The task is to find, among 11 crystals of the NiAs type, one with a Fermi velocity of 4.475 ×10⁵ m/s to within 0.200 ×10⁵ m/s. Candidates are calculated one by one with r2SCAN in the unnamed code.

Earlier calculations give the volume per atom of every candidate, as set out in the following table.

```json
[
  {"candidate": "NiSn", "volume per atom (Å³)": 17.0},
  {"candidate": "AlSb", "volume per atom (Å³)": 23.4},
  {"candidate": "GaP", "volume per atom (Å³)": 16.9},
  {"candidate": "PdTe", "volume per atom (Å³)": 21.7},
  {"candidate": "PtSb", "volume per atom (Å³)": 20.9},
  {"candidate": "TiN", "volume per atom (Å³)": 9.8},
  {"candidate": "AuSn", "volume per atom (Å³)": 23.0},
  {"candidate": "AlAs", "volume per atom (Å³)": 18.1},
  {"candidate": "PtSn", "volume per atom (Å³)": 20.3},
  {"candidate": "PtAs", "volume per atom (Å³)": 17.8},
  {"candidate": "PtBi", "volume per atom (Å³)": 23.0}
]
```

Earlier results for crystals of the NiAs type show that those with a larger volume per atom mostly have a higher Fermi velocity. This guides the choice of candidate. Starting with PdTe, one obtains 5.960 ×10⁵ m/s. With the result above the target, AlAs follows, having a volume per atom of 18.1 Å³, which is smaller. Its result is 6.934 ×10⁵ m/s. The value for AlAs departs from the target rather than approaching it, so the volume per atom is only a partial guide. With the result above the target, TiN follows, having a volume per atom of 9.8 Å³, which is smaller. Its result is 4.528 ×10⁵ m/s. The result falls within the tolerance of the target, so this is the crystal being sought.